# Finding the pressure that gives SrZrAl2O6 (Imm2) a target lattice parameter b

The question addressed here is what pressure gives SrZrAl2O6 (Imm2) a lattice parameter b of 7.39 Å, to within 0.01 Å. Each step is a calculation with rigid-ion Morse, carried out in LAMMPS 22 Jul 2025. The available settings are limited to 0, 1.5, 3 and 6 GPa.

A first calculation at 0 GPa returns 7.48 Å. It is known that pressure usually shortens the lattice parameters. As the value at this point was too high, 1.5 GPa was chosen next and returned 7.45 Å. Moving further in the same direction, to 3 GPa, gives 7.43 Å. The last two runs, joined by a straight line, point to about 6.0 GPa. Taking the nearest available setting, 6 GPa, gives 7.39 Å. The result falls within the tolerance, which completes the search.

The following table sets out each of these runs in turn, from first to last.

```
pressure (GPa)  b (Å)
0                7.48
1.5              7.45
3                7.43
6                7.39
```